We want to find which of 13 crystals that contain bromine has a band gap of 1.674 eV, within 0.200 eV. We calculate the band gap for one candidate at a time with WC in Quantum ESPRESSO. For the geometry, we rely on a prior relaxation with PBEsol.

For every candidate, the mean atomic mass is already known. The table shows these values.

```
candidate	structure	mean atomic mass (u)
NaLi5Br2Cl4	C2/m	29.94
Zn2Hg2Sb2BrCl	P3m1	111.35
Bi4BrNO4	C2/m	99.38
Na3BrCl2	Immm	36.63
CsKAgBiI2Br4	I-4m2	106.23
Rb2BrClO6	Cm	38.23
CsKAgBiI5Br	Imm2	120.33
Ni2BrN	P-4m2	52.82
BaPbBr6	R-3m	102.99
Zn2Hg2P2BrCl	P3m1	88.66
Rb2SnBr6	Fm-3m	85.45
Cs2SeBr6	Fm-3m	91.58
Cs2GePbBr6	Fm-3m	102.51
```

Among crystals that contain bromine, a higher mean atomic mass mostly goes with a smaller band gap, according to earlier results. This guides which candidate I pick next.

Our first calculation treats NaLi5Br2Cl4 and gives a band gap of 5.120 eV. With the result above the target, we turn to a higher mean atomic mass. The candidate Cs2SeBr6 has a mean atomic mass of 91.58 u and gives 1.735 eV. This matches 1.674 eV within the tolerance, so the search ends here after two runs.